Screening crystals that contain gallium by minimum direct gap

A minimum direct gap of 3.22 eV is wanted, within 0.10 eV. The candidates are 13 crystals that contain gallium. Each is calculated in turn, with MS2 in VASP. A separate method, PBEsol, was used earlier to relax the structures. The candidates are listed below, with their known mean atomic mass.

| candidate | mean atomic mass (u) |
|---|---|
| AlGaO3 (R3c) | 28.9 |
| LiGaTeS (R3m) | 59.1 |
| GaIn3P4 (Amm2) | 67.3 |
| AlGaIn6P8 (Pm) | 64.6 |
| AlGaInAs3 (Imm2) | 72.7 |
| AlGaIn2N4 (P3m1) | 47.8 |
| Y2Sc2GaN5 (R3m) | 40.7 |
| Sc2GaIn2N5 (Cm) | 45.9 |
| GaAlN2 (R-3m) | 31.2 |
| YGaN2 (R-3m) | 46.7 |
| AlGa3As3P (Pm) | 61.5 |
| LaGa2BiO6 (P-3m1) | 58.3 |
| Ga2SbAs (P-4m2) | 84.0 |

It has been found for crystals that contain gallium that, where the mean atomic mass is higher, the minimum direct gap is mostly smaller. This guides the search. The search begins with AlGaIn6P8. It gives 1.22 eV. Too low a value is found. Next comes GaAlN2, whose mean atomic mass is lower, at 31.2 u. The result is 3.19 eV. This crystal meets the requirement. The search is finished after two runs.